### Screening crystals of space group Cmc2_1 for band gap

This section identifies which of 11 crystals of space group Cmc2_1 has a band gap of 2.32 eV, within 0.10 eV. The band gap is calculated for one candidate at a time with PBE in SIESTA. Before these calculations, the structures had been relaxed using r2SCAN. The mean atomic mass of each candidate is already known and is listed below.

| candidate | mean atomic mass (u) |
|---|---|
| ScIn2N3 | 52.77 |
| TaAlO4 | 45.32 |
| Pd3PtSi2Ge2 | 89.47 |
| Cs2S3 | 72.40 |
| ScTaO4 | 48.32 |
| ScNbO4 | 33.64 |
| WP2 | 81.93 |
| TaInO4 | 59.96 |
| ZrTi3Si4 | 43.40 |
| Pd3PtGe4 | 100.61 |
| Pd3PtSi4 | 78.34 |

Among crystals of space group Cmc2_1, a higher mean atomic mass has in earlier results mostly gone together with a smaller band gap, and the selection follows this relation.

1. The initial calculation, for ScNbO4, yields 3.02 eV.
2. The value lies above the target. The search therefore moves to TaAlO4, with a higher mean atomic mass of 45.32 u, and obtains 3.37 eV.
3. Contrary to the guide, the result for TaAlO4 lies further from the target. The mean atomic mass alone does not decide the outcome, so the search proceeds. A result above the target calls for a crystal with a higher mean atomic mass. The next candidate, TaInO4 (59.96 u), gives 2.32 eV.

This crystal thus meets the target of 2.32 eV within the tolerance and ends the search after three runs.